It was to be determined which of 10 crystals that contain zirconium has a formation energy of -1.6963 eV/atom within 0.1000 eV/atom. Candidates were calculated one after the other using VASP 6.6.1 at the PBE level. The table below gives the mean nearest-neighbour distance of each candidate, as obtained in earlier calculations.

```
candidate,mean nearest-neighbour distance (Å)
ZrCuPb (P6_3/mmc),2.809
ZrTa4C5 (C2/m),2.235
Lu2ZrS2N2 (P-6m2),2.427
ZrHfAlAsTe2 (Pmm2),2.832
ZrHfTiO6 (P3m1),2.126
ZrTiGe2O8 (Immm),1.951
Zr3Cd (Cu3Au type),3.154
BaSrZrSnO6 (Pmm2),2.243
NaNdZr2O6 (Fm-3m),2.240
SrZrO3 (I4/mcm),2.210
```

Since, for crystals that contain zirconium, a larger mean nearest-neighbour distance has mostly been accompanied by a higher formation energy in earlier results, candidates are chosen with this in view.

The calculations began with NaNdZr2O6, whose formation energy came out as -2.9837 eV/atom. Since the last result was too low, a candidate with a larger mean nearest-neighbour distance was taken. For ZrCuPb (2.809 Å), -0.0878 eV/atom was obtained. A linear estimate from the last two results indicated a mean nearest-neighbour distance of about 2.493 Å. The nearest remaining candidate, Lu2ZrS2N2 (2.427 Å), yielded -1.4758 eV/atom. Drawing a straight line through the previous two results pointed to a mean nearest-neighbour distance of about 2.366 Å. Among those left, BaSrZrSnO6 (2.243 Å) was closest. Its result was -2.7481 eV/atom. The search was stopped after four runs. As follows from the results collected and the rule applied, the wanted crystal should have a mean nearest-neighbour distance between 2.243 Å and 2.427 Å. No candidate in this interval remains to be tried. Of the values obtained, -1.4758 eV/atom for Lu2ZrS2N2 came closest to -1.6963 eV/atom.